A search through crystals of space group Pbam for a given volume per atom

Calculations with PBE in VASP 6.6.1, one candidate at a time, are used to find which of 8 crystals of space group Pbam has a volume per atom of 14.95 Å³, allowing 0.40 Å³.

What is known beforehand is the mean atomic mass of each crystal, listed in the table below.

```
candidate    mean atomic mass (u)
Sc2Mn2Os3B4                 73.97
Mg2SnO4                     33.05
Lu5Cd4Ni2                  131.08
Ga2NiRh4Sb                  91.44
Cd2SiO4                     45.27
Sc5Mn2Cd4                   71.30
Mn2Pt3Si2                  107.33
SmMnB4                      41.42
```

In earlier calculations on crystals of space group Pbam, a higher mean atomic mass has mostly been accompanied by a larger volume per atom, which gives the search a sensible direction. The search starts with Cd2SiO4, which gives 11.26 Å³. That is too low, so the next candidate should have a higher mean atomic mass: Sc2Mn2Os3B4, with 73.97 u. It gives 11.17 Å³. Contrary to the rule of thumb, Sc2Mn2Os3B4 lands further from the target, a reminder that the mean atomic mass does not tell the whole story. The search continues from here. Since the value is below the target, the search moves to a crystal with a higher mean atomic mass, namely Mn2Pt3Si2 (107.33 u), which gives 15.16 Å³. Mn2Pt3Si2 delivers 15.16 Å³, within range of 14.95 Å³, which brings the search to an end.